For RbTiCuN2 (P-4m2), the biaxial strain in the (110) plane is varied until the minimum direct gap comes within 0.01 eV of 1.32 eV. All runs use PBE in SIESTA. All calculations start from structures that had been relaxed with PBEsol. Calculations can be run at -1.6, -0.8, 0, +0.8 and +1.6 % and at no other settings.

The first calculation is done at 0 %. It gives 1.26 eV.
This is too low. One run does not show which way to go, so a second run is made at -0.8 %. It gives 1.29 eV.
A linear estimate from the last two runs puts the target near -1.60 %. The run is made at -1.6 %, the closest available setting. The result is 1.32 eV.
This is within the tolerance of the target. The search ends.